The aim is to find which of 9 crystals that contain rhenium has a density of states near the Fermi level of 0.728 states/eV per atom to within 0.020 states/eV per atom. Candidates are taken one at a time and calculated with r2SCAN in VASP 6.6.1. Structural relaxation was done beforehand with PBEsol.

The mean atomic mass is known beforehand for all candidates and is given in the following table.

```
candidate   structure  mean atomic mass (u)
Fe3Pt2Re3        Amm2                139.54
TaReSi2Pb2       C2/m                139.62
Mg4ReN4         P-43m                 37.72
Re7W             Pmmm                185.91
YReSi          P4/nmm                101.07
ReWO6          P4/mmm                 58.26
ReW3            Pm-3n                184.43
RuRe             P3m1                143.64
Ba2TiReO6       Fm-3m                 60.47
```

In crystals that contain rhenium, as earlier results show, the density of states near the Fermi level is mostly higher when the mean atomic mass is higher. This served as our guide in the search.

Our first candidate, ReW3, gives a density of states near the Fermi level of 0.831 states/eV per atom.

Since the value is too high, the next choice is RuRe, with a lower mean atomic mass of 143.64 u. Its result is 0.717 states/eV per atom.

That matches the target of 0.728 states/eV per atom, and the search stops after two runs.